A target degree of spin polarisation near the Fermi level among crystals of three elements

Which of 11 crystals of three elements has a degree of spin polarisation near the Fermi level of 14.0 %, within 3.0 %, is settled here by calculating the candidates one after another with PBE in CP2K. All calculations start from structures relaxed earlier with PBE+D3(BJ). The following table gives the known mean atomic mass of every candidate.

| candidate | structure | mean atomic mass (u) |
|---|---|---|
| Re2Te3Se | P3m1 | 139 |
| VPtS4 | C2/m | 62 |
| VWS4 | R3m | 61 |
| HfVS4 | C2/m | 60 |
| NiRhCl6 | C2 | 47 |
| HfVS4 | P2/m | 60 |
| VCrS4 | P2/m | 39 |
| VMoSe4 | P-6m2 | 77 |
| Na2VF6 | P-3m1 | 23 |
| LiV3Se6 | P-3m1 | 63 |
| TaReS4 | P-6m2 | 83 |

Within crystals of three elements, earlier results show that the degree of spin polarisation near the Fermi level is mostly lower where the mean atomic mass is higher. This tendency guides the selection.

Starting with NiRhCl6, the calculation gives 86.9 %. Since the value is too high, a crystal with a higher mean atomic mass is chosen next. This is TaReS4, with 83 u, and it gives 11.9 %. Here the tolerance is met, and this crystal is the one that was looked for.